We want the effective electron mass of ZrHfSnS6 (P3m1) to be 0.517 mₑ, within 0.006 mₑ, and vary the biaxial strain in the (0001) plane to get there. The calculations use LDA in SIESTA. The crystal structures were relaxed beforehand with PBE+D3(BJ), a different method from the one used for these values. The available settings are -2, -1, 0, +1 and +2 %. Runs at other values are not possible.

We start at 0 % and obtain 0.495 mₑ. Too low. One run alone does not tell which way to move, so a second run follows at -1 %, giving 0.465 mₑ. A linear estimate through the two latest runs points to about +0.7 %. Taking the nearest setting, +1 %, we obtain 0.517 mₑ. The run at +1 % gives 0.517 mₑ, close enough to 0.517 mₑ. The search is finished after three runs.